### A target formation energy among crystals that contain titanium

We are looking among 12 crystals that contain titanium for one with a formation energy of -1.12 eV/atom, give or take 0.02 eV/atom. Each candidate is calculated separately with PBE+D3(BJ) in GPAW.

Earlier calculations provide the mean nearest-neighbour distance for every candidate, listed in the following table.

```
candidate   structure  mean nearest-neighbour distance (Å)
TiNbReWS8        Pmm2                                2.410
Ti3ReS8         P-6m2                                2.413
HfTi2WS8        P-6m2                                2.454
Hf3TiTe8         P2/m                                2.828
ZrTiAs2Br2       P2/m                                2.591
HfTiS6             Pm                                2.300
TiWSe3S          P3m1                                2.499
Ti2ReWS8         P3m1                                2.406
Ti2W2Se5S3       P3m1                                2.476
TiSnSe2S2          Pm                                2.507
TiMo3Se8         Pmm2                                2.526
TiPI             P3m1                                2.560
```

Earlier results for crystals that contain titanium show that those with a larger mean nearest-neighbour distance mostly have a higher formation energy. We use this to choose the next candidate. First up is TiPI, which gives -0.74 eV/atom. Above the target, so a smaller mean nearest-neighbour distance is next: HfTiS6 with 2.300 Å. Result: -1.25 eV/atom. A straight line through the last two results puts the target at a mean nearest-neighbour distance of about 2.366 Å. The nearest remaining candidate is Ti2ReWS8, at 2.406 Å, and it gives -0.98 eV/atom. So here is where the search ends. Going by the results so far and the rule we searched with, the crystal we want should have a mean nearest-neighbour distance between 2.300 Å and 2.406 Å. None of the untried candidates falls in that window. The closest we got was HfTiS6, at -1.25 eV/atom.